### A screen of crystals of space group C222 that contain oxygen for a desired transverse speed of sound

This section seeks, among 9 crystals of space group C222 that contain oxygen, a crystal whose transverse speed of sound equals 2.69 km/s to within 0.04 km/s, with each candidate calculated in turn using SevenNet-l3i5 as implemented in SevenNet 0.13.0.

For each of the candidates, the volume per atom is known from previous calculations, as summarised in the table that follows.

| candidate | volume per atom (Å³) |
|---|---|
| Hf2SiGeO8 | 12.043 |
| ZrHfNb2O8 | 14.130 |
| Ti3NbO8 | 12.206 |
| ZrTi2NbO8 | 13.062 |
| Hf2TiO6 | 23.329 |
| Zr3HfO8 | 14.691 |
| Hf3NbO8 | 14.110 |
| Ti3WO8 | 12.382 |
| ZrHfGe2O8 | 12.823 |

Previous results for crystals of space group C222 that contain oxygen suggest an opposing trend: where the volume per atom is larger, the transverse speed of sound is mostly lower, and the search draws on this. The search begins with Ti3NbO8, whose transverse speed of sound comes out as 2.91 km/s. With the value too high, the next choice is Hf3NbO8, which has a larger volume per atom of 14.110 Å³ and gives 2.11 km/s. From a straight line through the last two results, the target should correspond to a volume per atom of roughly 12.730 Å³, and the nearest remaining candidate, ZrHfGe2O8 with 12.823 Å³, gives 3.00 km/s. The last two results, joined by a straight line, point to a volume per atom of about 13.271 Å³. The search therefore continues with ZrTi2NbO8, whose volume per atom of 13.062 Å³ is the closest among those left, and obtains 2.69 km/s. This is accordingly the crystal that the search set out to find.